### The pressure that brings CaHfAl2O6 (R32) to a chosen change in volume per atom

The change in volume per atom of CaHfAl2O6 (R32) should come to −1.6 %, within 0.2 %. The question is which pressure achieves this, and PBEsol calculations in GPAW settle it. Runs were possible at a fixed set of values, namely 3, 6, 9 and 12 GPa.

The first run, at 6 GPa, gives −2.9 %. So far the value is too low. To learn which way to move, we also run at 12 GPa. That gives −5.3 %. Following a straight line through the last two points leads to about 2.8 GPa. The nearest setting on offer is 3 GPa, and it yields −1.5 %. That counts as a match for −1.6 %. The search stops after three runs.